The aim is to find the biaxial strain in the (100) plane that brings the volume per atom of Si5Ge (C2/m) to 21.739 Å³, within a tolerance of 0.070 Å³. The calculations are carried out with PET-OMat-S in UPET 0.3.1. No settings other than 0, +1.2, +2.4 and +3.6 % could be computed in this series.

Starting at 0 %, the calculation yielded 20.893 Å³. It is known that stretching a crystal usually gives it more volume. As the present value is too low, the search moved to +2.4 %, which gave 21.597 Å³. The target was approached but not reached. The next run was therefore made further along, at +3.6 %, and it gave 21.942 Å³. No available setting gives a result within the tolerance. The two settings on either side of the target of 21.739 Å³ are +2.4 % and +3.6 %, and the closer of them is +2.4 %, which gave 21.597 Å³. Linear interpolation between their results indicates a setting of about +2.9 %.